Which of 15 crystals that contain silicon has an estimated Vickers hardness of 15.8 GPa within 0.9 GPa? Candidates calculated in turn with PBEsol using VASP. Formation energy for each candidate, from earlier calculations:

```json
[
  {"candidate": "GeSiC2", "structure": "P-4m2", "formation energy (eV/atom)": 0.050},
  {"candidate": "Si9Ge", "structure": "I-4", "formation energy (eV/atom)": 0.002},
  {"candidate": "Si2Ge3Sn", "structure": "Imm2", "formation energy (eV/atom)": 0.042},
  {"candidate": "SiC", "structure": "zinc blende", "formation energy (eV/atom)": -0.272},
  {"candidate": "Si3GeC2", "structure": "Cc", "formation energy (eV/atom)": 0.101},
  {"candidate": "Si7GeSn2", "structure": "Imm2", "formation energy (eV/atom)": 0.096},
  {"candidate": "Si4SnC5", "structure": "I-4m2", "formation energy (eV/atom)": 0.008},
  {"candidate": "SiSn", "structure": "P6_3mc", "formation energy (eV/atom)": 0.146},
  {"candidate": "Si3N4", "structure": "Fd-3m", "formation energy (eV/atom)": -1.183},
  {"candidate": "Si7Sn", "structure": "P3m1", "formation energy (eV/atom)": 0.089},
  {"candidate": "Si4Ge3Sn", "structure": "P-43m", "formation energy (eV/atom)": 0.074},
  {"candidate": "Si7Ge", "structure": "P-43m", "formation energy (eV/atom)": 0.007},
  {"candidate": "Si4SnC5", "structure": "R3m", "formation energy (eV/atom)": 0.043},
  {"candidate": "SiSn", "structure": "P-6m2", "formation energy (eV/atom)": 0.132},
  {"candidate": "SiGe", "structure": "Pmma", "formation energy (eV/atom)": 0.011}
]
```

Among crystals that contain silicon, those with a higher formation energy have mostly had a lower estimated Vickers hardness in earlier results, so the search uses formation energy as a guide.

SiSn (P-6m2) first. Result 5.5 GPa. Below target, so lower formation energy next: SiC, formation energy -0.272 eV/atom, gives 28.2 GPa. Linear estimate puts the formation energy at about -0.051 eV/atom, so Si9Ge (0.002 eV/atom) is next. It gives 9.2 GPa. Search closed without a match. From the results so far and the rule guiding the search, the wanted crystal should have a formation energy between -0.272 eV/atom and 0.002 eV/atom. None of the untried candidates falls in that range. Closest result: Si9Ge, at 9.2 GPa. Stopped after three runs.